The aim is an extinction coefficient at 193 nm of 1.993 for SnS2 (P6_3mc), within 0.020, and the pressure needed for it is determined by calculation (r2SCAN+D3(BJ) (shifted to the DD-RSH-CAM gap), VASP 6.6.1). The choice of setting is confined to 0, 2, 4, 6 and 8 GPa, as runs cannot be performed anywhere else.

A first run was made at 0 GPa, giving 1.814.

The first run used an extreme setting and gave too low a value. The search can therefore proceed in one direction only, and 4 GPa is selected next. The result is 1.883.

The linear estimate based on the last two runs is about 10.4 GPa. Since 8 GPa is the nearest available setting, it was chosen, giving 2.028.

The target lies between the results at 4 GPa and 8 GPa, so 6 GPa was tried next. It gave 1.947.

Neither 6 GPa nor 8 GPa gives a result within the tolerance, although the target of 1.993 lies between their results and no setting exists between them. The setting 8 GPa comes closest, with 2.028. A linear estimate puts the target at about 7.1 GPa.